The task: find the share of In replaced by Ga at which ZnIn2Te4 (I-4) has a density of 5.830 g/cm³, give or take 0.005 g/cm³. Calculations with PBEsol, run in VASP, will answer it. Before you choose, check which settings are available. The calculations exist only for 0, 25, 50, 75 and 100 %.

To begin, a run at 100 % yields 5.730 g/cm³.
Because we started at an extreme setting and the result was too low, there is only one direction left to go. Next comes 75 %, which gives 5.766 g/cm³.
From the last two runs, a linear estimate puts the target at roughly 31 %. We take 25 %, the nearest available setting, and obtain 5.814 g/cm³.
Using a straight line through the two latest results, the estimate is about 8 %. The closest setting we can use is 0 %, and it yields 5.828 g/cm³.
Here the result matches the target of 5.830 g/cm³ within the tolerance, and the search ends.